## Searching crystals with the fluorite structure for a given shear modulus

Among 11 crystals with the fluorite structure, the goal is a shear modulus of 35.09 GPa, within 3.00 GPa. Candidates are calculated individually with PET-MAD-S 1.6 using UPET.

From earlier calculations, the volume per atom of each candidate is already known:

<table>
<tr><th>candidate</th><th>volume per atom (Å³)</th></tr>
<tr><td>BiO2</td><td>13.574</td></tr>
<tr><td>PtSn2</td><td>22.665</td></tr>
<tr><td>CaH2</td><td>13.014</td></tr>
<tr><td>SnF2</td><td>16.331</td></tr>
<tr><td>ZrO2</td><td>10.944</td></tr>
<tr><td>LuH2</td><td>10.284</td></tr>
<tr><td>TiO2</td><td>9.211</td></tr>
<tr><td>YH2</td><td>11.815</td></tr>
<tr><td>AuGe2</td><td>20.475</td></tr>
<tr><td>CaF2</td><td>13.501</td></tr>
<tr><td>BaBr2</td><td>38.361</td></tr>
</table>

In crystals with the fluorite structure, the volume per atom and shear modulus have tended to move in opposite directions in earlier results: a larger volume per atom mostly means a lower shear modulus. That guides the search.

For the first calculation I took SnF2. The result is 21.64 GPa.

That falls short, so the next candidate is CaF2, with a smaller volume per atom of 13.501 Å³. Its result is 33.04 GPa.

That is within tolerance, so this crystal is the answer to the search.